## Finding the biaxial strain in the (001) plane that gives FeSbAs (Pmn2_1) a desired volume per atom

We ask at which biaxial strain in the (001) plane the volume per atom of FeSbAs (Pmn2_1) reaches 17.29 Å³, within 0.03 Å³, and answer this with PET-OMAD-S calculations in UPET. Runs are available at -1, -0.5, 0, +0.5 and +1 % and at no other settings.

A first run at +0.5 % returns 17.17 Å³.
The value so far is too low. Since stretching a crystal usually gives it more volume, the next run moved to +1 %, which gave 17.31 Å³.
This is within the tolerance of the target value, so the search ends here after two runs.